The question here is which of 14 films that contain sodium has an ionisation energy of 4.7 eV, within 0.1 eV. We calculate the ionisation energy one candidate at a time, with PBE0@PBE in GPAW 26.7.0. Structure relaxation was done in an earlier step, using PBE.

From earlier calculations, the band gap of every candidate is already known:

| candidate | crystal structure | film | band gap (eV) |
|---|---|---|---|
| Na4ZrCO6(100) | C2 | 14.0 Å | 5.1 |
| NaSbO3(10-11) | R-3 | 9.0 Å | 4.3 |
| K3Na2Cl5(110) | – | 11 Å, Na at the surface | 6.0 |
| NaLuO2(001) | I4_1/amd | 5.0 Å | 5.1 |
| NaBiSeS(100) | Pmn2_1 | 8.4 Å | 1.9 |
| NaYS2(11-20) | R-3m | 4.0 Å | 4.9 |
| NaLaSeO(11-20) | R3m | 16.0 Å | 3.2 |
| Na2TaNbO6(11-20) | R-3 | 11.1 Å | 5.4 |
| Na2Te(010) | Pnma | 4.8 Å | 3.1 |
| NaHClF(11-20) | R3m | 8.1 Å | 7.1 |
| NaAuO2(100) | C2/m | 6.0 Å | 3.6 |
| Na3PSe4(100) | P-42_1c | 11.1 Å | 3.2 |
| NaCl(110) | rock salt | 14.1 Å | 6.4 |
| NaH(110) | rock salt | 3.4 Å | 4.5 |

For films that contain sodium, earlier calculations suggest that band gap and ionisation energy tend to rise together. The choice of the next candidate follows this trend.

Our first calculation is for NaCl(110), with a result of 7.7 eV. Too high, so we pick a candidate with a smaller band gap. Na2Te(010) has 3.1 eV and gives 4.7 eV. This crystal meets the target within the tolerance. The search took two runs in total.